Crystals of space group Pm that contain silicon: identification of a crystal with a specified Debye temperature

A crystal with a Debye temperature of 411 K (tolerance 20 K) is sought among 11 crystals of space group Pm that contain silicon. Each candidate is calculated in turn, using MACE-MPA-0 in MACE.

From earlier calculations, the volume per atom is available for every candidate. These values are tabulated below.

\begin{tabular}{lr}
\hline
candidate & volume per atom (Å³) \\
\hline
TiSi2GeO8 & 9.08 \\
NiPd4Pt3Si8 & 14.63 \\
Zr2HfNiSi4 & 16.31 \\
BaZrAl4Si3Ge & 21.18 \\
PdPtIr2Si2Ge2 & 15.48 \\
Nb3Ni4WSi4 & 13.34 \\
Si3Ge2PbN8 & 12.25 \\
Nb3Pt4WSi4 & 15.02 \\
PdPtSiGe & 15.78 \\
NbSi2GeO8 & 9.56 \\
Ni3PdSi4 & 12.76 \\
\hline
\end{tabular}

In earlier results for crystals of space group Pm that contain silicon, the Debye temperature is mostly lower where the volume per atom is larger. This was taken as a guide for the search among crystals of space group Pm that contain silicon.

For Nb3Ni4WSi4, taken first, the Debye temperature is found to be 484 K.

The value exceeds the target. A larger volume per atom is chosen, that of Nb3Pt4WSi4 (15.02 Å³), giving 350 K.

The target corresponds, by a straight line through the two latest results, to a volume per atom of about 14.26 Å³. NiPd4Pt3Si8 is closest at 14.63 Å³. It gives 362 K.

Result after three runs: the interval from 13.34 Å³ to 14.63 Å³ is indicated for the volume per atom, but no candidate left untried lies inside it. The nearest value was 362 K, found for NiPd4Pt3Si8. The search is recorded as ending without a match.